A survey of films that contain fluorine for a prescribed electron affinity

Which of 11 films that contain fluorine has an electron affinity of 1.85 eV, to within 0.20 eV? To answer this, the electron affinity is calculated with PBE in Quantum ESPRESSO for one candidate at a time. The candidates, together with their mean nearest-neighbour distances from earlier calculations, are listed below.

| candidate | crystal structure | film | mean nearest-neighbour distance (Å) |
|---|---|---|---|
| CsKF2(110) | P4/mmm | 5.8 Å | 2.7291 |
| CdF2(110) | fluorite | 5.8 Å | 2.3248 |
| RbKGeF6(11-20) | P3m1 | 5.9 Å | 2.0140 |
| Ca2NF(11-20) | R-3m | 5.3 Å | 2.3163 |
| LaTaN2F2(110) | Cmc2_1 | 7.5 Å | 2.0034 |
| BePdF6(11-20) | R-3 | 4.8 Å | 1.7010 |
| Sr2NF(11-20) | R-3m | 3.8 Å | 2.3509 |
| KAlClF3(100) | – | 7 Å, Cl at the surface | 1.9638 |
| Cs4RbF5(010) | C2/m | 8.5 Å | 2.8010 |
| CsRbGeF6(110) | F-43m | 12.7 Å | 2.1044 |
| Ge4F(0001) | – | 13 Å, H-capped, F at the surface | 2.1909 |

Earlier results for films that contain fluorine show that those with a larger mean nearest-neighbour distance mostly have a smaller electron affinity, and this guides the choice of candidates.

The first calculation, for LaTaN2F2(110), gives an electron affinity of 2.20 eV.

The result lies above the target. A candidate with a larger mean nearest-neighbour distance is therefore selected, namely RbKGeF6(11-20), at 2.0140 Å, and its calculation yields 2.05 eV.

This crystal thus satisfies the criterion, and the search ends here.